# Matching a desired band gap within crystals that contain gallium

Which of 13 crystals that contain gallium has a band gap of 2.59 eV, within 0.10 eV? Candidates are calculated one at a time with r2SCAN in VASP 6.6.1.

We list the mean nearest-neighbour distance of the candidates in the table below. The values are taken from earlier calculations.

| candidate | structure | mean nearest-neighbour distance (Å) |
|---|---|---|
| GaInO3 | I4/mcm | 1.990 |
| ScTaGa2Ni2 | Pmc2_1 | 2.494 |
| Ga3InN4 | I-42m | 1.979 |
| GaBiTeO6 | P312 | 1.986 |
| YGa3 | Cu3Au type | 3.003 |
| AlGa3P3N | Pmm2 | 2.212 |
| Al2GaInO6 | R3 | 1.920 |
| AlGa2InAs4 | P-42m | 2.486 |
| ScGa2InN4 | P4mm | 2.069 |
| GaB2As3 | P3m1 | 2.129 |
| Al3Ga2InN6 | P31m | 1.921 |
| GaIn5As5P | Cm | 2.536 |
| Al2GaInTe3Se | Immm | 2.842 |

The choice of candidates is guided by earlier results for crystals that contain gallium. In these, the band gap is mostly smaller when the mean nearest-neighbour distance is larger.

The search starts with GaB2As3, which gives 0.42 eV. This result is too low, so the next candidate should have a smaller mean nearest-neighbour distance. It is Al2GaInO6, with a mean nearest-neighbour distance of 1.920 Å, and gives 3.96 eV. A linear estimate from the last two results places the target near a mean nearest-neighbour distance of 2.001 Å. The closest remaining candidate is GaInO3, at 1.990 Å, which gives 0.99 eV. From a straight line through the last two results, the target lies at a mean nearest-neighbour distance of about 1.952 Å. The next candidate is Ga3InN4, with 1.979 Å. Its result is 1.36 eV. The result is below the target. A smaller mean nearest-neighbour distance is chosen next: Al3Ga2InN6, with 1.921 Å, which gives 2.63 eV. The target is met by Al3Ga2InN6, at 2.63 eV. In total, five runs were made.